# Searching films with (110) faces for a target ionisation energy

We search 12 films with (110) faces for one with an ionisation energy of 6.64 eV to within 0.10 eV, running PBEsol calculations in the unnamed code one candidate at a time. From earlier calculations we already know the mean nearest-neighbour distance of each candidate:

| candidate | crystal structure | film | mean nearest-neighbour distance (Å) |
|---|---|---|---|
| V2Mn2O7(110) | C2/m | 10.0 Å | 1.782 |
| Ga2GeTe(110) | I-42d | 12.6 Å | 2.503 |
| SnSiO4(110) | C222_1 | 15.4 Å | 1.689 |
| YTaO4(110) | C2/c | 14.2 Å | 1.958 |
| YScInN3(110) | I4mm | 9.4 Å | 2.234 |
| Lu2Si2O7(110) | C2/m | 10.6 Å | 1.728 |
| Sr2SnO4(110) | Cmce | 10.4 Å | 2.136 |
| TiPtGe(110) | half-Heusler | 8.4 Å | 2.500 |
| MgZn2CuO4(110) | – | 8 Å, Mg at the surface | 1.928 |
| ZrO2(110) | P2_1/c | 7.3 Å | 2.019 |
| LiCl(110) | rock salt | 3.6 Å | 2.287 |
| CdPb4Te5(110) | I4/m | 14.2 Å | 2.991 |

We let earlier results for films with (110) faces guide the choice. In those, the ones with a larger mean nearest-neighbour distance mostly have a lower ionisation energy. Our first calculation is for MgZn2CuO4(110), and it gives an ionisation energy of 4.50 eV. Too low. We move to SnSiO4(110), whose mean nearest-neighbour distance is smaller at 1.689 Å, and get 8.31 eV. Linear estimate from the last two results: a mean nearest-neighbour distance of about 1.794 Å. The nearest remaining candidate is V2Mn2O7(110), with 1.782 Å, and it gives 5.35 eV. From a straight line through the last two points, the target should sit at a mean nearest-neighbour distance of about 1.741 Å. Lu2Si2O7(110), at 1.728 Å, is the closest one left and gives 6.63 eV. That meets the target of 6.64 eV, and this crystal is the one we were after.